Among 10 crystals of space group P4_2nm that contain fluorine, the search is for one with a lattice parameter a of 4.817 Å within 0.010 Å, using PBE+U calculations in VASP, one candidate at a time.

Already known for all candidates, the mean atomic mass is listed below.

| candidate | mean atomic mass (u) |
|---|---|
| MnCuF6 | 29.1 |
| MnCoNiF6 | 31.8 |
| NaNi2F6 | 28.3 |
| VAgF6 | 34.1 |
| MnCoHgF6 | 47.6 |
| MgCrHgF6 | 43.4 |
| NaNiRhF6 | 33.2 |
| LiVFeF6 | 25.3 |
| MnCuAgF6 | 37.8 |
| LiCrCuF6 | 26.3 |

Guiding the choice is a trend seen in earlier results for crystals of space group P4_2nm that contain fluorine, where a higher mean atomic mass mostly goes with a larger lattice parameter a.

1. Starting with VAgF6, the calculation gives 5.327 Å.
2. The value lies above the target, so the search turns to a lower mean atomic mass and takes LiVFeF6, at 25.3 u. This gives 4.749 Å.
3. A straight line through the last two results puts the target at a mean atomic mass of about 26.3 u. Of those left, LiCrCuF6 comes nearest (26.3 u), and it gives 4.662 Å.
4. Moving away from the target, the result for LiCrCuF6 goes against the rule of thumb, and the mean atomic mass is evidently not all that counts. The search goes on. With the result too low, MnCoNiF6 is chosen for its higher mean atomic mass of 31.8 u. It yields 4.814 Å.

That value lies close enough to 4.817 Å, and this crystal ends the search after four runs.